The density of states near the Fermi level of 9 crystals of space group Pmm2 that contain bromine is calculated one candidate after another with rev-vdW-DF2 in VASP 6.6.1, until one is within 0.010 states/eV per atom of 0.692 states/eV per atom.

The table below lists the mean nearest-neighbour distance of each candidate, taken from earlier calculations.

\begin{tabular}{lr}
\hline
candidate & mean nearest-neighbour distance (Å) \\
\hline
Cr2BiIBr2 & 2.6062 \\
Cr2AsIBr2 & 2.5342 \\
TiMnSe2Br2 & 2.5637 \\
Cr2PIBr2 & 2.4918 \\
FeCoPBr & 2.2084 \\
TiMnS2Br2 & 2.4720 \\
Ni2SBr2O & 2.2134 \\
CrBiS2Br2 & 2.5945 \\
Cr2SbIBr2 & 2.5911 \\
\hline
\end{tabular}

For crystals of space group Pmm2 that contain bromine, earlier results indicate that the density of states near the Fermi level is mostly lower when the mean nearest-neighbour distance is larger. This rule guided the next choice. Starting with Cr2BiIBr2, the calculated density of states near the Fermi level is 0.468 states/eV per atom. The value is below the target, and TiMnS2Br2, with a smaller mean nearest-neighbour distance of 2.4720 Å, is tried next. It gives 0.625 states/eV per atom. The value is under the target. Next is Ni2SBr2O, whose mean nearest-neighbour distance is smaller, at 2.2134 Å. The result is 0.478 states/eV per atom. For Ni2SBr2O, the result moved away from the target despite the rule of thumb. This indicates that mean nearest-neighbour distance alone is not decisive. Because the result is too low, FeCoPBr is calculated next, as its mean nearest-neighbour distance of 2.2084 Å is smaller. It gives 0.696 states/eV per atom. The search ends here, as this crystal fits the target. In total, four runs were made.